Screening crystals that contain scandium for a chosen effective hole mass

In this section I try to find which of 11 crystals that contain scandium has an effective hole mass of 0.665 mₑ to within 0.040 mₑ, calculating the effective hole mass of one candidate after another with PBEsol in the unnamed code.

The band gap of each candidate is already known from earlier calculations and is listed in the table below.

```
candidate           band gap (eV)
Sc2AlGaO6 (P-6m2)           3.188
Ba3Sc2O6 (I4/mmm)           2.078
La2ScInO6 (P2_1/c)          4.205
LaScSe3 (Pnma)              1.178
LaSc2S4I (P4/mmm)           0.688
ScBi3Se2O4 (Amm2)           1.295
ScAl2InN4 (P3m1)            1.558
Sc3AlInN5 (R3m)             0.837
ScNbS4 (I-4)                1.708
Sc2AlBiO6 (P-6m2)           1.842
ScGa2B3N6 (Cm)              2.435
```

Since earlier results for crystals that contain scandium show that a larger band gap generally comes with a larger effective hole mass, this was used as a guide in the search.

Starting with ScGa2B3N6, the effective hole mass comes out as 1.654 mₑ. This is too high, so the next candidate should have a smaller band gap: LaSc2S4I, with a band gap of 0.688 eV, which gives 0.610 mₑ. From a linear estimate based on the last two results, the target lies at a band gap of about 0.780 eV. I therefore chose Sc3AlInN5, the nearest remaining candidate with 0.837 eV, which gives 0.638 mₑ. This value is sufficiently close to the target, so this crystal is the one the search was aiming for.